Target: a density of 4.0 g/cm³, within 0.1 g/cm³. Candidates: 14 crystals of space group P3m1. Method: GFN1-xTB in tblite, one candidate per run. The following table lists the candidates with their mean atomic masses, which are known beforehand.

| candidate | mean atomic mass (u) |
|---|---|
| AlGa3As3N | 59.4 |
| Ga3InP4 | 56.0 |
| SiGe4Sn3 | 84.3 |
| Si9GeC2 | 29.1 |
| Si4GeC3 | 27.6 |
| GaIn2As3 | 87.4 |
| SiGe7Sn4 | 84.3 |
| Si12Sn3C | 44.1 |
| Al2Ga2SbAs3 | 67.5 |
| Al2Ga4As3P3 | 54.2 |
| Al3BAs2P2 | 37.9 |
| SiGe3Sn4 | 90.1 |
| In4AsP3 | 78.4 |
| TiV2MoN4 | 37.7 |

The selection uses a trend from earlier results for crystals of space group P3m1: where the mean atomic mass is higher, the density is mostly higher.

The first candidate is AlGa3As3N. Its density comes out as 4.8 g/cm³.

Above target. Next is Si12Sn3C, with a lower mean atomic mass (44.1 u). Result: 3.4 g/cm³.

The linear estimate is a mean atomic mass of about 50.7 u. Among the candidates not yet calculated, Al2Ga4As3P3 is closest with 54.2 u. It gives 4.0 g/cm³.

With this result the target of 4.0 g/cm³ is met. This is the crystal sought.